## Identification of a crystal of prescribed mean nearest-neighbour distance among crystals that contain lead

Among 14 crystals that contain lead, a crystal with a mean nearest-neighbour distance of 2.958 Å (tolerance 0.040 Å) is sought. Candidates are calculated one after the other with rev-vdW-DF2 using VASP. The mean atomic mass of each candidate is already known and is listed below.

```
candidate    structure  mean atomic mass (u)
BaPb2C2O6F2       R-3m                    55
WPbSe2S2          P3m1                   102
SiPbSb2            R3m                   120
Ge3Sn2Pb4C3       P3m1                   110
Mn2PbP2       P6_3/mmc                    76
Ge3PbTe3S           Pm                   105
NbSnPbC           P3m1                   108
Pb4Bi2Te2S5       R-3m                   128
SiPbN2           P-6m2                    66
ZnWPb2O5          P3m1                    83
PbO           wurtzite                   112
Pb4TeSeS2           Pm                   137
PbBr2             R-3m                   122
SnPbTeS           Amm2                   121
```

In earlier results for crystals that contain lead, the mean atomic mass and the mean nearest-neighbour distance mostly rise together: a higher mean atomic mass is accompanied by a larger mean nearest-neighbour distance. The choice of candidates follows this trend.

1. Starting with SiPbSb2, the result is 2.700 Å.
2. Since the result is too low, a higher mean atomic mass is required. The candidate Pb4TeSeS2 (137 u) gives 2.945 Å.

The search is ended here, since this crystal is the one sought. It was found after two runs.